We want the pressure at which the volume per atom of LiSbS2 (Pmmm) reaches 20.342 Å³, within 0.100 Å³, and we find it with PBEsol calculations in VASP. Here the calculations cover 0, 2, 4 and 8 GPa and no other settings.

Running first at 8 GPa, we get 19.118 Å³. Right now we are too low. Here the physics helps: pressure lowers the volume per atom. That points us to 4 GPa, which gives 20.285 Å³. Close enough: the result sits within the tolerance, so the search ends here.